The 11 crystals of four elements are searched for a maximum zone-centre phonon frequency without LO shift of 791.0 cm⁻¹, within 30.0 cm⁻¹, by calculating one candidate at a time with PET-OMAD-S in UPET.

The volume per atom of each candidate is known from earlier calculations:

| candidate | structure | volume per atom (Å³) |
|---|---|---|
| Sc6AlInN8 | P-42m | 13.8 |
| Li4Al2CdPd | R3m | 15.1 |
| TiTaRuW | F-43m | 15.3 |
| GaInSbN | P3m1 | 21.4 |
| CsRbW4N12 | F-43m | 16.2 |
| Ag3AuPd3Sb | Pmmm | 16.3 |
| SrMg2ZnIn | I4mm | 25.3 |
| B5As2PN2 | R3m | 10.0 |
| Y2Sc2InN5 | I4/mmm | 12.8 |
| TaNbRuW | F-43m | 15.9 |
| ZnCd2Hg2S5 | Cm | 23.7 |

For crystals of four elements, earlier results link a larger volume per atom mostly to a lower maximum zone-centre phonon frequency without LO shift. The search uses this to choose candidates.

1. First candidate: TiTaRuW, giving 285.7 cm⁻¹.
2. Since the value is too low, the search moves to a smaller volume per atom: Y2Sc2InN5 (12.8 Å³), giving 643.0 cm⁻¹.
3. By a straight line through the last two results, the target lies at a volume per atom of about 11.8 Å³. B5As2PN2 (10.0 Å³) is nearest and yields 1089.9 cm⁻¹.

Volume per atom of the wanted crystal, as inferred from the results and the search rule: between 10.0 Å³ and 12.8 Å³. No untried candidate lies in this range, so the search stops here. The closest value, 643.0 cm⁻¹, belongs to Y2Sc2InN5.